For HfAl (WC type), the strain along [1-100] under uniaxial stress that gives a volume per atom of 19.09 Å³, within 0.01 Å³, is sought with PBEsol calculations in VASP. Only the settings -2, -1, 0, +1 and +2 % are available for runs.

At 0 %, the result is 18.98 Å³.

It is known that stretching a crystal usually gives it more volume. With the current value too low, the next setting is +1 %, giving 19.03 Å³.

A straight line through the last two runs reaches the target at about +2.2 %. The nearest available setting, +2 %, gives 19.09 Å³.

The result lies within tolerance, and the search is complete after three runs.

Run log, in the order the calculations were made:

\begin{tabular}{lr}
\hline
strain (\%) & volume per atom (Å³) \\
\hline
0 & 18.98 \\
1 & 19.03 \\
2 & 19.09 \\
\hline
\end{tabular}